Task: among 12 palladium-doped crystals, find one whose substitution energy is 0.90 eV, within 0.07 eV. Candidates are computed one after another. We use PBEsol in GPAW 26.7.0.

From earlier calculations we have the following distances to the site's neighbours.

| candidate | crystal structure | defect | mean distance to neighbours (Å) |
|---|---|---|---|
| Al2Cu | I4/mcm | Pd-doped, cell of 24 atoms | 2.57 |
| Ti2Al2RhRu3 | P4/mmm | Pd-doped, cell of 32 atoms | 2.85 |
| PtRu2 | R32 | Pd-doped, cell of 24 atoms | 2.72 |
| CoSi | P2_13 | Pd-doped, cell of 32 atoms | 2.59 |
| NiRuSi2 | P4/mmm | Pd-doped, cell of 32 atoms | 2.70 |
| HfTiO4 | I-4m2 | Pd-doped, cell of 30 atoms | 2.01 |
| CoSi2 | R-3m | Pd-doped, −1% biaxial strain in the (111) plane, cell of 24 atoms | 2.43 |
| Zr2Rh | I4/mcm | Pd-doped, cell of 24 atoms | 2.80 |
| ZrAu2 | I4/mmm | Pd-doped, cell of 27 atoms | 2.87 |
| Ga2CuAgSe4 | I-4 | Pd-doped, cell of 32 atoms | 2.47 |
| YCo2B2 | I4/mmm | Pd-doped, cell of 25 atoms | 2.13 |
| LiGaAg2 | Heusler | Pd-doped, cell of 32 atoms | 2.65 |

For palladium-doped crystals, distances to the site's neighbours and substitution energies mostly move in opposite directions in earlier results. So a larger distance to the site's neighbours points to a lower substitution energy. The choice follows this rule. First candidate: Pd-doped CoSi, with a substitution energy of 0.82 eV. The value falls short of the target. We pick a smaller distance to the site's neighbours. Pd-doped Al2Cu has 2.57 Å and yields −1.17 eV. Pd-doped Al2Cu did not behave as expected. Its value moved away from the target. The distance to the site's neighbours alone does not decide the result. We continue. Since the value falls short of the target, Pd-doped CoSi2 was taken next because of its smaller distance to the site's neighbours of 2.43 Å. The result is 0.86 eV. This matches the target of 0.90 eV. The crystal sought is found after three runs.